Calculations with LDA, performed in SIESTA for one candidate at a time, are used to find which of 12 crystals of space group P3m1 has a minimum direct gap of 0.343 eV to within 0.040 eV. The geometries were taken from an earlier relaxation with r2SCAN.

For all candidates, the mean atomic mass is available in advance, as shown below.

```json
[
  {"candidate": "Sc3In4BN8", "mean atomic mass (u)": 44.81},
  {"candidate": "Al5In3P8", "mean atomic mass (u)": 45.45},
  {"candidate": "Al5In3N8", "mean atomic mass (u)": 36.96},
  {"candidate": "GaIn3P4", "mean atomic mass (u)": 67.26},
  {"candidate": "Al5In3Sb8", "mean atomic mass (u)": 90.84},
  {"candidate": "Al5GaAs3P3", "mean atomic mass (u)": 43.53},
  {"candidate": "MgZn2O3", "mean atomic mass (u)": 33.84},
  {"candidate": "Zn5PbS6", "mean atomic mass (u)": 60.54},
  {"candidate": "Zn2Pb2SeS3", "mean atomic mass (u)": 90.04},
  {"candidate": "Al5In3As8", "mean atomic mass (u)": 67.42},
  {"candidate": "Mg3HgSe2S2", "mean atomic mass (u)": 61.95},
  {"candidate": "Zn2HgTe3", "mean atomic mass (u)": 119.02}
]
```

For crystals of space group P3m1, earlier results indicate that the minimum direct gap is mostly smaller where the mean atomic mass is higher. This trend is used to choose the next candidate.

The first candidate is Al5GaAs3P3, with a calculated minimum direct gap of 1.645 eV. Since the result is too high, the search moves to a higher mean atomic mass. The candidate Zn2HgTe3, whose mean atomic mass is 119.02 u, gives 0.195 eV. Since the result is too low, the search moves to a lower mean atomic mass. The candidate Al5In3Sb8, whose mean atomic mass is 90.84 u, gives 0.349 eV. This result matches the target within the tolerance, so the crystal is the one being looked for. The search required three runs.